The question was which pressure brings the density of HfN (rock salt) to 14.24 g/cm³, give or take 0.03 g/cm³. I answered it with PBEsol runs in GPAW. We can only run it at 0, 3, 6 and 12 GPa.

I started at 12 GPa. That gave 14.51 g/cm³.

We are too high at this point. It is known that pressure raises the density. That points to 6 GPa, which gives 14.24 g/cm³.

So 6 GPa does it, with 14.24 g/cm³. In total I needed two runs.